**Share of Sb replaced by Ge and the lattice parameter a of AlGa3Sb4 (P-43m)**

Calculations with PBE+D3(BJ) in SIESTA 5.4.2 are used to locate the share of Sb replaced by Ge at which the lattice parameter a of AlGa3Sb4 (P-43m) equals 6.1097 Å to within 0.0050 Å. Runs are available only at 0, 6.25, 12.5 and 25 %.

The first run, at 0 %, gives 6.1623 Å. A run at one limit of the range gave a value that is too high. The search can only move inward from there. Next comes 6.25 %, with a result of 6.1326 Å. A linear estimate from the last two runs puts the target near 11.1 %. The closest setting available is 12.5 %, and it yields 6.1082 Å. The result matches the target of 6.1097 Å within the tolerance, so the search stops after three runs.